We search 10 crystals of space group Pnma for a minimum direct gap of 1.486 eV, within 0.100 eV, calculating one candidate after another with SCAN as implemented in VASP. We used crystal structures relaxed earlier with r2SCAN.

The candidates and their known mean atomic mass are as follows.

| candidate | mean atomic mass (u) |
|---|---|
| LaInO3 | 60.35 |
| InPO4 | 34.96 |
| In2O3 | 55.53 |
| MgGeO2 | 32.23 |
| Sb2Se3 | 96.09 |
| CaCO3 | 20.02 |
| CdSnO3 | 55.82 |
| As2Se3 | 77.35 |
| Bi2Se3 | 130.97 |
| CaH2 | 14.03 |

The choice is guided by earlier results for crystals of space group Pnma: those whose mean atomic mass is higher mostly have a minimum direct gap that is smaller.

First up is Bi2Se3, which gives 1.137 eV.

The last result is too low, which points to a crystal with a lower mean atomic mass. For Sb2Se3, with 96.09 u, we get 1.084 eV.

Contrary to expectation, Sb2Se3 takes us further from the target. The mean atomic mass is evidently not the whole story, and the search continues. Since the result is below the target, the next candidate should have a lower mean atomic mass. We pick As2Se3 (77.35 u), which gives 0.961 eV.

Against the rule of thumb, the result for As2Se3 moved away from the target, so the mean atomic mass is clearly not all that counts. The search continues. Since the result is below the target, the next candidate should have a lower mean atomic mass. We pick CdSnO3 (55.82 u), which gives 1.425 eV.

It therefore matches the target of 1.486 eV, and the search is complete.